Screening films that contain gallium for a chosen minimum direct gap

Task: find which of 11 films that contain gallium had a minimum direct gap of 1.132 eV, within 0.050 eV. The minimum direct gap was calculated with PBEsol in the unnamed code, one candidate at a time.

Earlier calculations had given the mean nearest-neighbour distance for every candidate. These values are listed below.

```
candidate,crystal structure,film,mean nearest-neighbour distance (Å)
GaInBiAs(11-20),R3m,13.2 Å,2.5617
GaInSbAs(11-20),P3m1,4.3 Å,2.4992
Ga5InP6(010),Cm,17.5 Å,2.3568
AlGa3InP5(11-20),R3m,3.9 Å,2.3113
GaAlN2(110),P4/mmm,12.4 Å,2.0491
TaGaO4(001),P2/c,7.4 Å,1.8957
AlGa4P5(11-20),R3m,3.9 Å,2.2848
Ga2GeTe(110),I-42d,12.6 Å,2.5027
Ga2InAsP2(010),Imm2,12.0 Å,2.3977
Al2GaInP4(11-20),R3m,7.9 Å,2.3593
Ga2InP3(10-10),P6_3mc,6.8 Å,2.3538
```

The next candidate was chosen using earlier results for films that contain gallium, in which a larger mean nearest-neighbour distance mostly came with a smaller minimum direct gap.

The search began with AlGa4P5(11-20). Result: 2.022 eV. Result too high. Moved to a larger mean nearest-neighbour distance with Ga2GeTe(110) (2.5027 Å): 0.692 eV. Linear estimate from the last two results: target at a mean nearest-neighbour distance of about 2.4306 Å. Closest remaining candidate was Ga2InAsP2(010) (2.3977 Å). Result: 0.988 eV. A linear estimate gave a mean nearest-neighbour distance of about 2.3466 Å for the target. Among the remaining crystals, Ga2InP3(10-10) (2.3538 Å) came nearest. It gave 1.115 eV. That matched the target of 1.132 eV within the tolerance, and the search among crystals stopped here.